### Which pressure gives Al2O3 (R-3c) the wanted band gap

Using GPAW with HSE06@PBE, we vary the pressure for Al2O3 (R-3c) until its band gap comes to 8.062 eV, within 0.020 eV. The crystal structures had been relaxed with PBEsol before these calculations. Runs are possible only at 0, 1.5, 3, 4.5 and 6 GPa, so the answer is limited to these settings.

We start at 0 GPa and obtain 7.978 eV.

Run one was made at the edge of the available settings. Its value was too low, which leaves settings on one side only. Setting 1.5 GPa comes next and gives 8.058 eV. The result is close enough to 8.062 eV, and no further runs are needed.